## Determination of the pressure at which AlIn2As2P (Cm) attains a specified volume per atom

The volume per atom of AlIn2As2P (Cm) is to be brought to 24.685 Å³, within 0.100 Å³, by adjusting the pressure. Each run is a PBE calculation in GPAW. Calculations are available at the following settings only: 0, 2, 4 and 8 GPa.

The search begins at 8 GPa, which gives 23.585 Å³.

The value so far is too low. Since pressure lowers the volume per atom, the next setting is 4 GPa, which gives 24.724 Å³.

That result lies within the tolerance, and the search is complete.